Exercise: which of 9 sheets that contain bismuth has an electron affinity of 4.201 eV, within 0.040 eV? The electron affinity is calculated with r2SCAN in VASP 6.6.1, one candidate at a time. All structures were first relaxed. This was done with PBE+D3(BJ). We already know the band gap of every candidate from earlier calculations. The values are as follows.

| candidate | form | band gap (eV) |
|---|---|---|
| Bi2TeSe2 | single layer | 1.526 |
| BiSbS3 | 2 layers | 0.883 |
| Bi2Se3 | 2 layers | 0.750 |
| BiSb3Te2Se4 | 2 layers | 0.697 |
| MnBiSbTe4 | 2 layers | 0.560 |
| Bi2Te3 | 2 layers | 0.785 |
| Bi2Te2Se | parallel, Te over Bi | 0.876 |
| MnBi2Te4 | 2 layers | 0.771 |
| BiSb3Te6 | 2 layers | 0.574 |

For sheets that contain bismuth, earlier results link the two properties: a larger band gap mostly comes with a larger electron affinity. This tells us which candidate to try.

The search begins with Bi2Te2Se, which gives 4.425 eV. The result lies above the target. So we turn to Bi2Se3, which has a smaller band gap of 0.750 eV. Its value is 5.013 eV. For Bi2Se3 the value moved the wrong way. The rule of thumb fails here. The band gap alone does not decide the result. We continue. We are too high. A crystal with a smaller band gap should help. MnBiSbTe4 has 0.560 eV and gives 3.938 eV. The last two results define a straight line. On it, the target falls at a band gap of about 0.606 eV. BiSb3Te6 comes closest, with 0.574 eV, and gives 4.216 eV. This matches the target of 4.201 eV, so this crystal is the answer.